The question was what share of Si replaced by Ge brings the volume per atom of NiPdIr2Si4 (Pm) to 14.485 Å³, give or take 0.070 Å³. I searched for the answer with LDA in SIESTA 5.4.2. I can't choose the setting freely. The runs can be done at 0, 25, 50, 75 and 100 % and at no other values.

My first run, at 50 %, gave 14.187 Å³. The value was below the target. Since a single run doesn't show the direction, I made a second one at 100 %, which gave 14.799 Å³. The last two runs, joined by a straight line, point to about 74 %. I went with 75 %, the closest I could do, which gave 14.477 Å³. This meets the target of 14.485 Å³ within the tolerance, and I ended the search after three runs.